### Selecting a crystal from films that contain oxygen by its ionisation energy

Among 9 films that contain oxygen, the workflow searches for one with an ionisation energy of 8.2 eV within 0.1 eV. The ionisation energy is obtained from PBEsol calculations in GPAW, one candidate at a time.

Earlier calculations provide the mean nearest-neighbour distance for every candidate, as shown in the following table.

```
candidate,crystal structure,film,mean nearest-neighbour distance (Å)
GeO2(110),I-42d,7.2 Å,1.73
Ba2CaMoO6(110),Fm-3m,5.9 Å,2.09
CdSnO3(0001),R-3,20.0 Å,2.08
Al2Ge2O7(001),C2/c,4.6 Å,1.71
Cs2O(11-20),R-3m,6.2 Å,2.62
AlCoO3(11-20),R-3,9.6 Å,1.84
Cu2O(111),Pn-3m,9.8 Å,1.84
MgV2O6(110),C2/m,6.5 Å,1.71
SiO2(101),rutile,6.8 Å,1.67
```

For films that contain oxygen, earlier results indicate that the ionisation energy is mostly lower where the mean nearest-neighbour distance is larger. The search uses this to decide which candidate to try.

The first calculation is for CdSnO3(0001). Its ionisation energy comes out as 6.4 eV.

Since the value is too low, a candidate with a smaller mean nearest-neighbour distance is chosen next. This is GeO2(110), whose mean nearest-neighbour distance is 1.73 Å, and its result is 8.1 eV.

With this result inside the tolerance, the crystal is identified, and the workflow stops after two runs.